Question: at which pressure does the change in volume per atom of Si (diamond) reach -1.5 %, within 0.2 %? Calculations with PBEsol in Quantum ESPRESSO answer it. Runs are possible only at 1.5, 3, 4.5 and 6 GPa.

We start at 4.5 GPa and get -4.3 %. The value is too low. To learn which way it moves, we run at 1.5 GPa as well and obtain -1.5 %. This lies within the tolerance, so the search ends after two runs.